We ask which of 12 crystals of space group R-3m has a volume per atom of 15.8 Å³, within 0.3 Å³. We compute the volume per atom for one candidate at a time with PBEsol in GPAW 26.7.0.

The following table gives the known mean atomic mass for all candidates.

```
candidate   mean atomic mass (u)
RhRu                         102
BaTiF6                        37
Al2SbP                        52
CuAgCl2                       61
Sr2TlCdHg4                   162
Zr2Si3GeN8                    32
MnMo                          75
Mn2SeO                        51
AgPt                         151
TaVSi2                        72
Nb2CN                         53
LiCu                          35
```

In earlier results for crystals of space group R-3m, a higher mean atomic mass usually accompanies a larger volume per atom. Candidates are chosen with this in mind.

We compute BaTiF6 first and obtain 14.2 Å³. This falls short of the target. The next candidate has a higher mean atomic mass. We choose Nb2CN, with 53 u, which yields 10.8 Å³. The result for Nb2CN moved away from the target, against the rule of thumb. The mean atomic mass is therefore not the only factor. The search continues. Since the value is below the target, we try RhRu, with a higher mean atomic mass of 102 u. This gives 13.5 Å³. Fitting a straight line to the last two results gives a mean atomic mass of about 144 u. Of the candidates left, AgPt lies closest with 151 u. The calculation returns 15.6 Å³. This lies within the tolerance, so this crystal is the one looked for.